Here 14 crystals that contain nitrogen are checked one at a time for a mean nearest-neighbour distance of 1.9374 Å, to within 0.0300 Å, using HSE06 in the unnamed plane-wave code.

The mean atomic mass of every candidate is already known and listed below.

```
candidate          mean atomic mass (u)
Zr3C2N (I4/mmm)                    52.0
TiTa2NbN4 (Pmm2)                   69.8
CdWN2 (P6_3/mmc)                   81.1
Zr4CN2 (I4/mmm)                    57.8
Cu4Se3C4SN4 (R3m)                  39.2
AlGaPN (I-4m2)                     35.4
Ga3PN2 (Cmc2_1)                    44.7
TaNb7N8 (P-6m2)                    59.0
Si5SnN8 (Pm)                       26.5
MgZn3C4N8 (R-3m)                   23.8
Ta2WMoN4 (Amm2)                    87.2
VN (WC type)                       32.5
Zn3GaN4 (P-43m)                    40.2
Lu2BiN (P4/nmm)                   143.2
```

Earlier results for crystals that contain nitrogen show that those with a higher mean atomic mass mostly have a larger mean nearest-neighbour distance. We use this to choose the next candidate. Candidate one is Si5SnN8, which gives 1.7462 Å. Since the result is too low, we turn to Ga3PN2, which has a higher mean atomic mass (44.7 u). It gives 2.0310 Å. Drawing a straight line through the last two results, the target should lie near a mean atomic mass of 38.7 u. The closest remaining candidate is Cu4Se3C4SN4 (39.2 u), which gave 1.5055 Å. The value falls short, so we pick Zn3GaN4, with a higher mean atomic mass of 40.2 u. Its result is 1.9426 Å. That fits the target of 1.9374 Å. The crystal is found after four runs.